Setting the volume per atom of Li4PCl (R-3m) by means of the biaxial strain in the (0001) plane

At what biaxial strain in the (0001) plane does the volume per atom of Li4PCl (R-3m) come to 18.59 Å³, within 0.04 Å³? Calculations with PBEsol in GPAW 26.7.0 provide the answer. Only a fixed set of settings could be run, namely -1, 0, +1 and +2 %.

The starting point was 0 %, where the value came out as 18.01 Å³.

It is known that stretching a crystal usually gives it more volume. Because the current value was too low, this pointed to +2 % as the next setting, and the run there gave 18.56 Å³.

The result meets the target of 18.59 Å³ within the tolerance, which ended the search after two runs.